TlSnF3 (cubic perovskite): mean nearest-neighbour distance as controlled by pressure

The aim is to find the pressure at which TlSnF3 (cubic perovskite) has a mean nearest-neighbour distance of 2.52 Å (tolerance 0.01 Å). Calculations were run with PBE in VASP. The available settings are limited to 0, 1.5, 3 and 4.5 GPa.

At 0 GPa, the starting point, the result is 2.55 Å.

The current value is too high, and pressure usually brings the atoms closer together. The search therefore continued with 3 GPa, which produced 2.50 Å.

The last two runs, joined by a straight line, point to about 1.8 GPa. Taking the nearest available setting, 1.5 GPa, gives 2.52 Å.

The result at 1.5 GPa, 2.52 Å, is within tolerance. In total, three runs were needed.